For CdCu3O4 (Pm), a mean nearest-neighbour distance of 1.943 Å is targeted, with a tolerance of 0.001 Å. The biaxial strain in the (001) plane is varied, and each setting is calculated with PBEsol in the unnamed code. Only the settings 0, +1.2, +2.4 and +3.6 % are accessible in the calculations.

At 0 %, the result is 1.936 Å. The last result was too low. The correction follows from the fact that stretching a crystal usually moves its atoms apart. The next run was made at +2.4 %. This gave 1.950 Å. Drawing a straight line through the last two points places the target near +1.2 %. At +1.2 %, the nearest setting, the result is 1.943 Å. This result lies within the tolerance, so the search ends here.

The table that follows records each run in the sequence in which it was performed.

| strain (%) | mean nearest-neighbour distance (Å) |
|---|---|
| 0 | 1.936 |
| 2.4 | 1.950 |
| 1.2 | 1.943 |